**Finding the pressure that gives Mg3ZnO4 (P4/mmm) the mean nearest-neighbour distance I want**

To find the pressure at which Mg3ZnO4 (P4/mmm) has a mean nearest-neighbour distance of 2.07 Å (within 0.01 Å), I ran a series of MACE-MPA-0+D3(BJ) calculations with MACE. The calculations can only be done at 0, 2.5, 5 and 10 GPa, not at values in between.

The search begins at 0 GPa, which gives 2.11 Å. At this point the result is too high. We know that pressure usually brings the atoms closer together, so the search moves to 2.5 GPa, and that run gives 2.10 Å. A straight line through the last two runs reaches the target at about 10.0 GPa. The nearest available setting is 10 GPa, which gives 2.07 Å. This is close enough to the target of 2.07 Å, and the search ends after three runs.